Biaxial strain in the (0001) plane required for a target in-plane stress in WMo3Se3S5 (P3m1)

This record addresses the following question: at which biaxial strain in the (0001) plane does the in-plane stress of WMo3Se3S5 (P3m1) reach -2.40 GPa, within 0.40 GPa? The answer is determined by calculations with PBE+D3(BJ) in GPAW 26.7.0. Results exist for the settings -1.6, -0.8, +0.8 and +1.6 % only. Intermediate settings were not computed.

At +0.8 %, the initial calculation yields 1.86 GPa. As more stretching needs more tensile stress, and the value obtained so far was too high, the search continued with -0.8 %. The result was -2.37 GPa. As the result falls within the tolerance, the search is complete.